## Share of Se replaced by S needed for a given volume per atom in PbSe2 (I4/mcm)

At which share of Se replaced by S does the volume per atom of PbSe2 (I4/mcm) reach 26.1 Å³, within 0.2 Å³? Calculations with TPSS in VASP answer this. The runs are limited to 0, 25, 50, 75 and 100 %.

A run at 50 % comes first. It gives 25.3 Å³. The value is too low. With one point the direction is unclear. At 25 %, the second run gives 26.2 Å³. This result meets the target. The search stops after two runs.